Picking a crystal from crystals that contain silicon by its maximum zone-centre phonon frequency without LO shift

We search 13 crystals that contain silicon for a maximum zone-centre phonon frequency without LO shift of 1168.5 cm⁻¹, within 10.0 cm⁻¹, running PET-OMAD-S in UPET for one candidate at a time. The candidates and their mean nearest-neighbour distance, as found in earlier calculations, are these:

```json
[
  {"candidate": "Sr10Si3Ge3", "structure": "F222", "mean nearest-neighbour distance (Å)": 3.0760},
  {"candidate": "Si3Sn", "structure": "R3m", "mean nearest-neighbour distance (Å)": 2.4269},
  {"candidate": "SiGe2P4", "structure": "P2_1/m", "mean nearest-neighbour distance (Å)": 2.2945},
  {"candidate": "LaSi", "structure": "Pnma", "mean nearest-neighbour distance (Å)": 2.8037},
  {"candidate": "ZrSi", "structure": "Pnma", "mean nearest-neighbour distance (Å)": 2.5879},
  {"candidate": "Si5C", "structure": "I-4m2", "mean nearest-neighbour distance (Å)": 2.1588},
  {"candidate": "Hf4Si3Ge", "structure": "P2/m", "mean nearest-neighbour distance (Å)": 2.6980},
  {"candidate": "Zr3HfSi4", "structure": "Pm", "mean nearest-neighbour distance (Å)": 2.5826},
  {"candidate": "SiO2", "structure": "P4_12_12", "mean nearest-neighbour distance (Å)": 1.6206},
  {"candidate": "SiGe9", "structure": "R3m", "mean nearest-neighbour distance (Å)": 2.4360},
  {"candidate": "HfPtSi", "structure": "Pnma", "mean nearest-neighbour distance (Å)": 2.5492},
  {"candidate": "SiSnAs2", "structure": "I-42d", "mean nearest-neighbour distance (Å)": 2.4927},
  {"candidate": "CaPd2Si2", "structure": "I4/mmm", "mean nearest-neighbour distance (Å)": 2.5588}
]
```

Among crystals that contain silicon, a larger mean nearest-neighbour distance has mostly gone with a lower maximum zone-centre phonon frequency without LO shift in earlier results, and this guides which candidate we try. Candidate one: Hf4Si3Ge. Result: 355.8 cm⁻¹. Because the result is too low, SiO2 is calculated next. Its mean nearest-neighbour distance of 1.6206 Å is smaller, and it yields 1165.0 cm⁻¹. The result is close enough to 1168.5 cm⁻¹, so we have found the crystal we were after.